Al2SbAs (P-4m2): strain along [001] under uniaxial stress needed for a given mean nearest-neighbour distance

Target: mean nearest-neighbour distance of 2.506 Å for Al2SbAs (P-4m2), within 0.001 Å. Setting to vary: strain along [001] under uniaxial stress. Calculations with LDA in GPAW 26.7.0. We can compute at -2.4, -1.2, 0, +1.2 and +2.4 % and at no other settings.

At 0 % the value is 2.512 Å.

So far the value is too high. We know that stretching a crystal usually moves its atoms apart. That points to -1.2 %, which gives 2.509 Å.

From a straight line through the last two results: about -2.4 %. Nearest setting, -2.4 %, gives 2.506 Å.

This is within the tolerance of the target. The search ends.